**Which biaxial strain in the (001) plane gives TaNbAsP (Imm2) the wanted density**

This exercise finds the biaxial strain in the (001) plane giving TaNbAsP (Imm2) a density of 9.46 g/cm³, within 0.01 g/cm³. All runs are PBE calculations in CP2K 2026.2. Only the settings -3, -2, -1 and 0 % are available for runs.

A first run at -2 % returns 9.55 g/cm³. So far the result is too high. We know that stretching a crystal usually lowers its density. This points to 0 % as the next setting, which gives 9.36 g/cm³. The linear estimate from the last two runs is about -1.1 %. We use the closest setting, -1 %, and get 9.46 g/cm³. The result lies within the tolerance, and the target of 9.46 g/cm³ is met after three runs.